The task is to find which of 14 crystals of three elements has a maximum zone-centre phonon frequency without LO shift of 1277.5 cm⁻¹, within 20.0 cm⁻¹. We shall calculate the maximum zone-centre phonon frequency without LO shift with LDA in SIESTA, taking one candidate after another. Earlier calculations provide the following values of the mean nearest-neighbour distance for the candidates.

```
candidate          mean nearest-neighbour distance (Å)
SiP2O7 (P6_3/m)                                 1.5511
CaCuSe2 (P4/mmm)                                2.5635
Al2CoPt (Heusler)                               2.5368
YSc2N3 (C2/m)                                   2.2486
Ga3Pb2S2 (R-3m)                                 2.8122
KIn2Cl3 (Immm)                                  3.0483
SiPbC2 (P-4m2)                                  2.0046
NaAlS2 (I-42d)                                  2.3708
GePbAs2 (R3m)                                   2.5232
Zn2CdTe3 (I-4m2)                                2.6236
LiSc2Rh (Heusler)                               2.7747
LiGa2Au (Heusler)                               2.7073
Tl4SnS4 (P-43m)                                 2.7229
Hg5SeS4 (I-4m2)                                 2.5389
```

A helpful pattern from earlier results on crystals of three elements is that a larger mean nearest-neighbour distance usually comes with a lower maximum zone-centre phonon frequency without LO shift. We follow it when choosing. The first candidate is Al2CoPt. Its maximum zone-centre phonon frequency without LO shift comes out as 348.5 cm⁻¹. Since the value is too low, we look for a smaller mean nearest-neighbour distance. SiP2O7 has 1.5511 Å, and its result is 1288.9 cm⁻¹. That falls within the tolerance, so the search among the crystals is complete.